The question is which biaxial strain in the (001) plane brings the in-plane stress of Si3Ge3Sn2 (Pm) to -3.532 GPa, within 0.300 GPa. It is answered with PBE in VASP. The data set covers -2.4, -1.2, +1.2 and +2.4 % and no other settings.

First run: at -1.2 %, -1.714 GPa. The value so far is too high. Since more stretching needs more tensile stress, the next run uses -2.4 %. It gives -3.609 GPa. This is close enough to -3.532 GPa. The search is complete.